Which of 13 crystals of space group P2/m has a formation energy of -0.42 eV/atom, within 0.09 eV/atom? Candidates are calculated one by one, using PBEsol in VASP.

The mean nearest-neighbour distance of each candidate is known from earlier calculations and is listed below.

| candidate | mean nearest-neighbour distance (Å) |
|---|---|
| Ti6TaWC8 | 2.153 |
| Ta3Ag | 2.731 |
| AgAu2Pt | 2.808 |
| HfSi3O8 | 1.816 |
| CoNi | 2.432 |
| PtSnTe4 | 2.762 |
| Ta5W | 2.798 |
| Al6Cu2Ag | 2.526 |
| Ge2Sn4Te3Se3 | 2.937 |
| Cr3WSb4 | 2.688 |
| SrLiFeO3 | 1.941 |
| Sc2InBN4 | 1.758 |
| Al8Cd2NiPt | 2.471 |

Earlier results for crystals of space group P2/m show that those with a larger mean nearest-neighbour distance mostly have a higher formation energy. This guides the choice of candidates. The first calculation, for CoNi, yields 0.00 eV/atom. Since the value is too high, the search moves to a smaller mean nearest-neighbour distance and takes SrLiFeO3 (1.941 Å), which yields -1.99 eV/atom. This is below the target, so a crystal with a larger mean nearest-neighbour distance was chosen next: Ti6TaWC8, whose mean nearest-neighbour distance is 2.153 Å. It gives -0.81 eV/atom. Outcome: no match found. The guiding rule, taken together with the results so far, places the mean nearest-neighbour distance of the required crystal between 2.153 Å and 2.432 Å. No untried candidate lies in that interval. Closest result recorded: Ti6TaWC8, with -0.81 eV/atom.